## Search among crystals that contain sodium for a given maximum zone-centre phonon frequency without LO shift

The search covers 15 crystals that contain sodium and looks for a maximum zone-centre phonon frequency without LO shift of 686.8 cm⁻¹ within 30.0 cm⁻¹. Each candidate is calculated in turn with PBE in VASP 6.6.1.

The table lists the bulk modulus for each candidate, taken from earlier calculations.

| candidate | structure | bulk modulus (GPa) |
|---|---|---|
| KNaNbSbO6 | F-43m | 167 |
| NaLaZr2O6 | P4/mmm | 157 |
| Na3BrCl2 | Immm | 23 |
| Na2TaNbO6 | P4/m | 136 |
| NaLiCl2 | P4/mmm | 27 |
| Na2TaNbO6 | Fm-3m | 188 |
| NaCuBr2 | P4/mmm | 32 |
| NaLiBi2O6 | R3 | 86 |
| Na2Se | antifluorite | 24 |
| Na2PdAs2 | Cmcm | 26 |
| NaAg3I4 | P-43m | 21 |
| NaLi2F3 | I4/mmm | 56 |
| Na3I2Cl | P-3m1 | 18 |
| CsNaAu2 | P4/mmm | 17 |
| Na4Br3Cl | Pm-3m | 21 |

The choice is guided by earlier results for crystals that contain sodium: a higher bulk modulus there mostly comes with a higher maximum zone-centre phonon frequency without LO shift.

NaLiCl2 comes first and gives 231.3 cm⁻¹. This is too low, so the next candidate has a higher bulk modulus: Na2TaNbO6 (P4/m), with 136 GPa. It gives 867.4 cm⁻¹. The linear estimate from the last two results is a bulk modulus of about 105 GPa. The closest candidate left is NaLiBi2O6, at 86 GPa, which gives 581.6 cm⁻¹. The search ended without a match. Based on the results so far and the search rule, the wanted crystal should have a bulk modulus between 86 GPa and 136 GPa, but no untried candidate falls in that range. The closest result was that of NaLiBi2O6, at 581.6 cm⁻¹.